The search concerns which of 8 crystals of two elements has an elastic constant C12 of 27.7 GPa to within 4.0 GPa. Candidates are evaluated one by one using PBEsol in VASP.

Values of the mean nearest-neighbour distance from earlier calculations are given below for all candidates.

```json
[
  {"candidate": "LiGd", "structure": "CsCl type", "mean nearest-neighbour distance (Å)": 3.19},
  {"candidate": "Ti2Ag", "structure": "I4/mmm", "mean nearest-neighbour distance (Å)": 2.81},
  {"candidate": "NaIn3", "structure": "Cu3Au type", "mean nearest-neighbour distance (Å)": 3.27},
  {"candidate": "Hf3Pd5", "structure": "P4/mmm", "mean nearest-neighbour distance (Å)": 2.75},
  {"candidate": "HfAu", "structure": "P4/nmm", "mean nearest-neighbour distance (Å)": 2.82},
  {"candidate": "CdTe", "structure": "R3m", "mean nearest-neighbour distance (Å)": 2.81},
  {"candidate": "InO", "structure": "I4/mmm", "mean nearest-neighbour distance (Å)": 2.20},
  {"candidate": "Ca3Bi2", "structure": "P-3m1", "mean nearest-neighbour distance (Å)": 3.20}
]
```

In previous results for crystals of two elements, the mean nearest-neighbour distance and the elastic constant C12 tend to move in opposite directions, so a larger mean nearest-neighbour distance is taken to indicate a lower elastic constant C12 when candidates are selected.

HfAu is calculated first and gives 135.3 GPa. As the result is too high, NaIn3 is calculated next, its mean nearest-neighbour distance of 3.27 Å being larger. It yields 27.0 GPa. The target of 27.7 GPa is thus met by this crystal, and no further candidates were examined.